Among 9 crystals that contain tellurium, which one has a density of 4.772 g/cm³ to within 0.040 g/cm³? I find out by calculating candidates one by one with PET-OMat-S, in UPET 0.3.1.

The mean atomic mass of each candidate is already known and is listed below.

```
candidate   structure  mean atomic mass (u)
Ga2Ge2Te5          Cm                   103
ZnCd7Te4S4        R3m                    93
MgPb2Te2Se     I4/mmm                   129
Cd6TeSe4S        P3m1                    96
ZnCu2GeTe4      I-42m                    97
Cd8Te5S3         P3m1                   102
YAuTe2            R3m                   135
Cd4TeS3         Pm-3m                    84
MoTeO6         P4/mmm                    40
```

Among crystals that contain tellurium, a higher mean atomic mass has mostly gone with a higher density in earlier results. I let this guide which candidate to try.

I start with MgPb2Te2Se and obtain 6.730 g/cm³.

To bring the value down I take MoTeO6, whose mean atomic mass of 40 u is lower. It yields 4.771 g/cm³.

This crystal meets the target of 4.772 g/cm³, so the search ends here.